Among 10 films with (11-20) faces, we look for one with an ionisation energy of 6.04 eV ± 0.09 eV. Candidates are calculated one by one with PW91 in GPAW. The geometries come from a prior relaxation with PBE.

The band gap of each candidate is known from earlier calculations and listed below.

| candidate | crystal structure | film | band gap (eV) |
|---|---|---|---|
| InN(11-20) | wurtzite | 5.4 Å | 0.376 |
| Mg2SeS(11-20) | P3m1 | 6.2 Å | 2.954 |
| PdPtTe2(11-20) | R3m | 4.0 Å | 0.238 |
| Al4Ga6Sb5As5(11-20) | – | 9 Å, As at the surface | 0.770 |
| Ge2SnTe2Se(11-20) | P3m1 | 4.2 Å | 0.843 |
| GaInS3(11-20) | R3c | 12.9 Å | 1.325 |
| SrHfCO(11-20) | R3m | 6.9 Å | 0.834 |
| In2AsP(11-20) | R3m | 4.3 Å | 1.663 |
| CdSiAs2(11-20) | – | 8 Å, As at the surface | 0.342 |
| SrAuBi(11-20) | P6_3/mmc | 9.8 Å | 0.353 |

Guide: among films with (11-20) faces, earlier results link a larger band gap with a higher ionisation energy in most cases.

1. The search starts with CdSiAs2(11-20), which gives 4.81 eV.
2. Since the value is too low, the next candidate has a larger band gap: GaInS3(11-20), with 1.325 eV. Result: 6.20 eV.
3. The result is above the target. A smaller band gap is needed, so Ge2SnTe2Se(11-20) (0.843 eV) comes next and gives 4.84 eV.

All three runs are done, and none gives the wanted crystal. By the search rule and the results, its band gap should be between 0.843 eV and 1.325 eV, but no untried candidate falls there. The closest result was 6.20 eV, for GaInS3(11-20).